It was to be found which of 11 crystals of three elements reaches a shear modulus of 79 GPa, within 2 GPa. For this, the candidates were calculated one at a time with PBE, using VASP. From earlier calculations, the following values of volume per atom are available for the candidates:

| candidate | volume per atom (Å³) |
|---|---|
| Li2LaGa (Heusler) | 20.466 |
| CrFeO3 (R3c) | 9.895 |
| LiBS2 (I-42d) | 14.875 |
| Sn3TeSe2 (P-3m1) | 29.291 |
| Li2LaIn (Heusler) | 22.637 |
| GaBiO3 (P6_3/mmc) | 13.953 |
| BeSiAs2 (I-42d) | 19.358 |
| CdPbF4 (P4/mmm) | 15.735 |
| LiBeBi (P6_3/mmc) | 21.182 |
| MgAgP (Pnma) | 17.721 |
| Cd3Se2S (I-4m2) | 28.529 |

The candidates were chosen with the help of earlier results for crystals of three elements, in which a larger volume per atom mostly goes together with a lower shear modulus.

1. The first calculation was done for Li2LaGa and gave a shear modulus of 23 GPa.
2. Too low a result was obtained, and the next candidate, CrFeO3, was picked for its smaller volume per atom of 9.895 Å³. Its result is 90 GPa.
3. A linear estimate from the last two results places the target at a volume per atom of about 11.631 Å³. The nearest remaining candidate is GaBiO3, at 13.953 Å³, which gave 44 GPa.

No crystal meeting the criteria was identified in three runs. A volume per atom in the range 9.895 Å³ to 13.953 Å³ is indicated by the results and by the rule used for the search, but no candidate that has not yet been tried lies in that range. The best result, 90 GPa, was obtained for CrFeO3.